At which biaxial strain in the (0001) plane does the density of GaInO3 (R32) reach 6.797 g/cm³, within 0.008 g/cm³? I answer this question with PBE calculations in VASP 6.6.1. I can only run the calculation at the following settings: -2.25, -1.5, -0.75 and 0 %.

I begin at 0 %, which gives 6.631 g/cm³. My result is too low at this point. Since stretching a crystal usually lowers its density, the next setting should be -1.5 %. It gives 6.744 g/cm³. A linear estimate based on the last two runs gives about -2.20 %. Since -2.25 % is the nearest setting available, I run it and find 6.801 g/cm³. That is close enough to the target of 6.797 g/cm³, and I stop after three runs.